Goal: among 12 crystals that contain gallium, a crystal with a minimum direct gap of 2.978 eV (within 0.090 eV). Each candidate was run singly with optB88-vdW in SIESTA. Structures used here came from an earlier relaxation with r2SCAN. Candidates, with their mean atomic mass already known:

```
candidate   structure  mean atomic mass (u)
AlGaIn2S5O         Cm                    50
ScGaO3       P6_3/mmc                    33
YScGaN3          C2/m                    41
GaAlP2           P3m1                    40
GaSb4As5           Cm                    93
GaSbO4           C2/m                    43
NbGaO4           C2/m                    38
Zn2GaIn3O8       R-3m                    48
GaN         rock salt                    42
GaSnCl5          Immm                    52
GaAlAs2           R3m                    62
Ga3In3AsP5       P3m1                    65
```

Guide for the choice: in earlier results for crystals that contain gallium, those with a higher mean atomic mass mostly had a smaller minimum direct gap.

The first crystal calculated was YScGaN3, with a result of 1.111 eV. Below target, so the search went to ScGaO3, whose mean atomic mass of 33 u is lower. Result: 2.965 eV. Its result lay within the tolerance, so this was the crystal looked for. The search ended after two runs.